Screening of crystals of space group R3 for a target formation energy

Among 10 crystals of space group R3, which one reaches a formation energy of −0.57 eV/atom within 0.10 eV/atom? PBEsol calculations in VASP test one candidate at a time. The following table lists the mean nearest-neighbour distance for every candidate, taken from earlier calculations.

```
candidate   mean nearest-neighbour distance (Å)
K2NbBiO6                                 2.1375
Au6AsPS6                                 2.2718
In4AgAu3                                 2.8108
Ce2SnPbO6                                2.2436
TiAl2GaO6                                1.9034
Mg2TiSiO6                                1.8576
Al2GaInO6                                1.9217
LuScAlInO6                               1.9962
Li2TaVS6                                 2.3012
Li2TaSbS6                                2.4175
```

Earlier results for crystals of space group R3 show that those with a larger mean nearest-neighbour distance mostly have a higher formation energy. This guides the choice among the candidates. Starting with Li2TaVS6, the result is −0.89 eV/atom. Since the value lies below the target, Li2TaSbS6 is chosen next for its larger mean nearest-neighbour distance of 2.4175 Å. It yields −0.69 eV/atom. To raise the result, a crystal with a larger mean nearest-neighbour distance is taken: In4AgAu3 (2.8108 Å). Its result is −0.15 eV/atom. No untried candidate has a mean nearest-neighbour distance between 2.4175 Å and 2.8108 Å, the range in which the results and the search rule place the wanted crystal. The search therefore stops without a find. Of the crystals computed, Li2TaSbS6 came closest, at −0.69 eV/atom.